## Searching crystals that contain magnesium for a target band gap

Among 12 crystals that contain magnesium, I wanted one with a band gap of 1.604 eV, to within 0.200 eV. The band gap was calculated with r2SCAN+D3(BJ) in GPAW 26.7.0 for one candidate at a time. I used structures that had already been relaxed with PBEsol.

The table below lists the mean atomic mass of each candidate, which was already known.

| candidate | mean atomic mass (u) |
|---|---|
| Mg2ZnHgTe3Se (Pm) | 97.04 |
| MgCdSe2 (P3m1) | 73.66 |
| SrMg2Bi2 (P-3m1) | 110.84 |
| MgTe (P6_3mc) | 75.95 |
| Mg3Sb2 (P-3m1) | 63.29 |
| Mg2Hg2Te3Se (Pm) | 113.95 |
| MgZnTe2 (P-4m2) | 86.22 |
| MgAl4CdO8 (F-43m) | 26.62 |
| MgZnAsI (P3m1) | 72.88 |
| NaMgSb (P4/nmm) | 56.35 |
| MgZnTe2 (R3m) | 86.22 |
| Mg2SiO4 (spinel) | 20.10 |

Earlier results for crystals that contain magnesium show that those with a higher mean atomic mass mostly have a smaller band gap. I used this to guide the choice.

1. The first candidate is Mg2Hg2Te3Se, and its band gap comes out as 0.441 eV.
2. That is too low, so next is a crystal with a lower mean atomic mass: Mg2ZnHgTe3Se, with 97.04 u. It gives 0.753 eV.
3. By a straight line through the two latest results, the target lies near a mean atomic mass of 50.92 u. So next is NaMgSb, at 56.35 u: 1.464 eV.

This crystal fits the target within the tolerance, and I stopped the search after three runs.